# Finding the biaxial strain in the (0001) plane at which AlSb (wurtzite) reaches a target density

Problem: for AlSb (wurtzite), which biaxial strain in the (0001) plane brings the density to 4.195 g/cm³ within 0.007 g/cm³? Each trial is an LDA calculation in VASP. The available settings are limited to 0, +0.75, +1.5 and +2.25 %.

At +0.75 %, the first run gives 4.245 g/cm³. With the value too high and given that stretching a crystal usually lowers its density, the search moves to +2.25 %. Result: 4.150 g/cm³.

By a straight line through the last two runs, the target lies at about +1.54 %. Running +1.5 %, the closest available, yields 4.197 g/cm³. This matches 4.195 g/cm³ within the tolerance, which ends the search.